Search over biaxial strain in the (0001) plane for a given mean nearest-neighbour distance of GaSe (P6_3/mmc)

The aim is to find the biaxial strain in the (0001) plane at which the mean nearest-neighbour distance of GaSe (P6_3/mmc) reaches 2.464 Å, to within 0.001 Å. This is answered with PBE+D3(BJ) calculations in Quantum ESPRESSO. The set of permitted settings is limited to -0.8, 0, +0.8 and +1.6 %, and any run must use one of these.

A first calculation at 0 % returns 2.458 Å. The value so far is too low. Since stretching a crystal usually moves its atoms apart, the next setting lies on the side this indicates, and +0.8 % gives 2.463 Å. That lies within tolerance of the target of 2.464 Å, and the search stops after two runs.